At what pressure does the mean nearest-neighbour distance of CaMgC2O6 (R-3) come to 1.468 Å, within 0.001 Å? This is answered by calculations with PET-OMAD-S, carried out in UPET 0.3.1. Calculations exist at 0, 4, 8 and 12 GPa. Settings in between were not run.

The first setting tried is 0 GPa, and the result is 1.478 Å. We know that pressure usually brings the atoms closer together. With the value so far too high, the next run is placed at 4 GPa. It gives 1.468 Å. This meets the target of 1.468 Å within the tolerance. The search took two runs in total.